This search determines which of 17 crystals of space group Immm reaches a mean nearest-neighbour distance of 1.94 Å within 0.04 Å. The mean nearest-neighbour distance is obtained with r2SCAN in VASP, for one candidate per run.

Known values of mean atomic mass for all candidates:

| candidate | mean atomic mass (u) |
|---|---|
| ScTi2N3 | 30.5 |
| Al2Cu | 39.2 |
| Hf2SnO6 | 63.5 |
| Sr3Cd2O5 | 56.8 |
| Mg5Zn2Se7 | 57.5 |
| Hf2SN2 | 83.4 |
| Zr2Hf2TiN5 | 65.7 |
| Nb3VO8 | 38.1 |
| Sn3PbO8 | 57.6 |
| TiW3Si8 | 68.7 |
| Ir3RuO8 | 67.1 |
| BiSbTe3 | 142.7 |
| Ta6NbC7 | 90.2 |
| Sc3In2N5 | 43.5 |
| GaIn2Te3 | 113.7 |
| MgAlB4 | 15.8 |
| Sn3PbSeS3 | 92.3 |

In earlier results for crystals of space group Immm, crystals with a higher mean atomic mass mostly also had a larger mean nearest-neighbour distance, and this is used to direct the search.

Starting with Sc3In2N5, the calculation yields a mean nearest-neighbour distance of 2.26 Å. Since the value exceeds the target, the search moves to a lower mean atomic mass. MgAlB4, at 15.8 u, gives 1.97 Å. This crystal meets the criterion, which concludes the search.